The aim here is to find the strain along [001] under uniaxial stress at which the transverse strain of Hf2TiNbO8 (P-42m) reaches -0.421 %, to within 0.040 %. This was done with calculations using PBE in VASP. It should be said that runs could only be carried out at -1.6, -0.8, +0.8 and +1.6 %, and no intermediate settings were considered.

A first run was made at -0.8 %, and the result is 0.211 %. It is known that a crystal that is stretched in one direction usually shrinks across it. As the result up to this point was too high, this pointed towards +1.6 %, which gave -0.412 %. As this falls within the tolerance, no further runs were needed.